Which of 9 single layers has an electron affinity of 5.6 eV, within 0.1 eV? The electron affinity is calculated for one candidate at a time with optB86b-vdW in VASP. The structures were not relaxed with the method used here. They were relaxed with PBEsol first.

Earlier calculations provide the band gap of every candidate. The table shows them.

```
candidate  band gap (eV)
ZrTi2S6             0.23
Hf3SeS5             1.02
ZrHf2S6             1.13
Ge4SeS3             1.20
GeSe                0.91
CrClO               0.69
GeS                 1.31
Ge2SeS              1.12
InClO               2.78
```

The candidates are single layers. In earlier results for such crystals, a larger band gap mostly went with a smaller electron affinity. This rule guides the search. The first candidate is Ge4SeS3. Its electron affinity comes out at 3.4 eV. The value is too low. So the next pick is ZrTi2S6, whose band gap is smaller, at 0.23 eV. It gives 5.8 eV. This is above the target. A candidate with a larger band gap is needed, and CrClO (0.69 eV) is chosen. It gives 5.0 eV. The search ends without a match. The results so far and the rule behind the search put the wanted band gap between 0.23 eV and 0.69 eV. No untried candidate falls in that range. The closest result was for ZrTi2S6, at 5.8 eV.